### Which of the crystals of space group Pa-3 has the band gap we need

The question was which of 9 crystals of space group Pa-3 has a band gap of 0.66 eV, to within 0.06 eV. I calculated the band gap for one candidate at a time with HSE06 in VASP. The crystal structures themselves come from an earlier relaxation with PBE+D3(BJ).

The mean atomic mass of each candidate, which was already available, is shown in the table that follows.

\begin{tabular}{lr}
\hline
candidate & mean atomic mass (u) \\
\hline
TiS2 & 37.3 \\
ZnSe2 & 74.4 \\
GeS2 & 45.6 \\
HfSe2 & 112.1 \\
SiSe2 & 62.0 \\
SiS2 & 30.7 \\
RuS2 & 55.1 \\
PtAs2 & 115.0 \\
ZrSe2 & 83.1 \\
\hline
\end{tabular}

For crystals of space group Pa-3, previous results suggest that where the mean atomic mass is higher, the band gap is mostly larger too. I let that guide the search.

The search began with HfSe2, giving 0.59 eV.

With the result too low, I turned to PtAs2, which has a higher mean atomic mass (115.0 u), and obtained 0.69 eV.

So this is the crystal in question, and the search ended after two runs.